## Choice of biaxial strain in the (100) plane for a target density of Ta2O5 (C2/m)

The aim is to find the biaxial strain in the (100) plane at which the density of Ta2O5 (C2/m) reaches 5.577 g/cm³, within 0.010 g/cm³. Calculations with PBE in GPAW are used. Only the settings -1, 0, +1 and +2 % are accessible to the calculations.

We start at 0 % and obtain 5.648 g/cm³. As the value is too high and stretching a crystal usually lowers its density, the next run uses +2 %. The result is 5.496 g/cm³. Fitting a straight line to the last two runs puts the target near +0.9 %. At +1 %, the nearest available setting, the result is 5.572 g/cm³. The result is within tolerance, which ends the search after three runs.